### Screening crystals of two elements for a target maximum zone-centre phonon frequency without LO shift

The target was a maximum zone-centre phonon frequency without LO shift of 257 cm⁻¹, within 20 cm⁻¹, and the candidates were 11 crystals of two elements. I calculated them one at a time with MACE-MPA-0 in MACE. Values of mean nearest-neighbour distance for all candidates were available from earlier calculations, as follows:

| candidate | mean nearest-neighbour distance (Å) |
|---|---|
| NbPt3 (P6_3/mmc) | 2.818 |
| TlAs2 (P6/mmm) | 3.011 |
| Zr6C5 (C2/m) | 2.269 |
| PbSe (zinc blende) | 2.973 |
| FeNi4 (C2/m) | 2.493 |
| Ta6C5 (C2/m) | 2.161 |
| GdZn (CsCl type) | 3.127 |
| NbMo2 (Fmmm) | 2.719 |
| Ag4Mo (I4/m) | 2.892 |
| WP (I4_1md) | 2.443 |
| RuMo (Pmma) | 2.702 |

For crystals of two elements, a larger mean nearest-neighbour distance had mostly gone with a lower maximum zone-centre phonon frequency without LO shift in earlier results. I chose candidates with that in mind.

I started with PbSe, which gave 122 cm⁻¹.

The result fell short, so the next pick was NbMo2, which has a smaller mean nearest-neighbour distance (2.719 Å). That gave 218 cm⁻¹.

A linear estimate from the previous two results put the target at a mean nearest-neighbour distance near 2.616 Å. Next was RuMo, whose mean nearest-neighbour distance of 2.702 Å was the closest left, and it came out at 146 cm⁻¹.

The step to RuMo led away from the target, against expectation, so the mean nearest-neighbour distance did not tell the whole story. The search continued. Since the value was too low, I went for FeNi4, with a smaller mean nearest-neighbour distance of 2.493 Å. It came out at 252 cm⁻¹.

That matched the target of 257 cm⁻¹ within the tolerance, which made this crystal the answer.